For GaCuO2 (P6_3/mmc), which strain along [0001] under uniaxial stress brings the mean nearest-neighbour distance to 1.899 Å, within 0.002 Å? Each trial is a MACE-MPA-0 calculation in MACE 0.3.16. The available settings are -1, 0, +1 and +2 %. There are no runs at any other setting.

At +1 %, the result is 1.921 Å.
We know that stretching a crystal usually moves its atoms apart. With the current value too high, that points to -1 %, and the run there gives 1.898 Å.
That meets the target of 1.899 Å within the tolerance, which ends the search.
If we interpolate between runs, the value 1.899 Å falls at about -0.91 %.